### Searching crystals of four elements for a target minimum direct gap

We searched 12 crystals of four elements for one with a minimum direct gap of 1.999 eV, within 0.200 eV. Each candidate was calculated in turn with G0W0@r2SCAN in VASP. The structures used here had been relaxed with r2SCAN. Below, the candidates are listed with their known mean atomic mass.

| candidate | structure | mean atomic mass (u) |
|---|---|---|
| ScGaAg2S4 | I-42m | 57 |
| Ga6SbAsP4 | C222 | 62 |
| Ba2ZrSnO6 | Fm-3m | 58 |
| CdHgSeS | Pmm2 | 106 |
| AlIn2AsP2 | Cm | 66 |
| Ba2ZrTiO6 | Fm-3m | 51 |
| GaInAg2S4 | I-42m | 66 |
| K2TaNbO6 | P4/mmm | 45 |
| Cs2Mg2SbP | P4mm | 78 |
| GaPbBO4 | Pnma | 50 |
| SrCaZr2O6 | P4/mmm | 41 |
| AlGa4In3P8 | Pm | 56 |

Earlier results for crystals of four elements show that those with a higher mean atomic mass mostly have a smaller minimum direct gap. We used this to guide the choice.

K2TaNbO6 was calculated first. It gives 3.177 eV.

To lower the result, we chose ScGaAg2S4, whose mean atomic mass is higher (57 u). This gives 2.732 eV.

A linear estimate places the target near a mean atomic mass of 77 u. The closest remaining candidate is Cs2Mg2SbP, with 78 u, which gives 2.053 eV.

It is therefore the crystal we were looking for. The search took three runs.